Among 13 antimony-doped crystals, a crystal is sought whose substitution energy is 5.20 eV, to within 0.20 eV. For this purpose the substitution energy is calculated candidate by candidate with PET-OMat-S using UPET. The table below lists the change in volume per atom of the candidates, as obtained in earlier calculations.

| candidate | crystal structure | defect | change in volume (%) |
|---|---|---|---|
| ZrSiO4 | I4_1/amd | Sb-doped, cell of 36 atoms | 3.556 |
| Pt2Ge | P-62m | Sb-doped, cell of 27 atoms | 2.227 |
| Zn3HgS4 | Pm | Sb-doped, +2% biaxial strain in the (010) plane, cell of 32 atoms | 1.732 |
| Al5In2As4P3 | R3m | Sb-doped, cell of 42 atoms | 1.183 |
| TiRuTe | half-Heusler | Sb-doped, cell of 24 atoms | 0.073 |
| Au4PbBi | I-4m2 | Sb-doped, −0.8% biaxial strain in the (001) plane, cell of 24 atoms | -0.341 |
| LaRhSi3 | I4mm | Sb-doped, cell of 25 atoms | 2.697 |
| Ge2SiN4 | Pm | Sb-doped, cell of 28 atoms | 2.744 |
| BaSnO3 | cubic perovskite | Sb-doped, cell of 35 atoms | 0.234 |
| Zn3CdSO3 | Pm | Sb-doped, +1.5% biaxial strain in the (001) plane, cell of 32 atoms | 1.033 |
| GaCu2Bi | P-6m2 | Sb-doped, cell of 32 atoms | -0.842 |
| ScAuSn | half-Heusler | Sb-doped, cell of 24 atoms | 0.270 |
| CaMg2Bi2 | P-3m1 | Sb-doped, cell of 30 atoms | -0.567 |

The choice is guided by a trend seen in earlier results for antimony-doped crystals: among them, a larger change in volume per atom mostly goes with a higher substitution energy. As the first candidate, Sb-doped ZrSiO4 is taken. Its substitution energy comes out as 7.20 eV. The value is too high. The next candidate is therefore Sb-doped Pt2Ge, whose change in volume per atom is smaller, at 2.227 %, and for which 0.71 eV is obtained. From a straight line through the two most recent results, a change in volume per atom of about 3.146 % is expected to meet the target. The next candidate is Sb-doped Ge2SiN4, whose change in volume per atom of 2.744 % comes closest, and the result is 3.40 eV. It is expected, on the evidence of the completed runs and of the search rule, that the wanted crystal has a change in volume per atom between 2.744 % and 3.556 %. No untried candidate is found in this interval, so the search ends here. Of the crystals computed, Sb-doped Ge2SiN4 came closest, with 3.40 eV.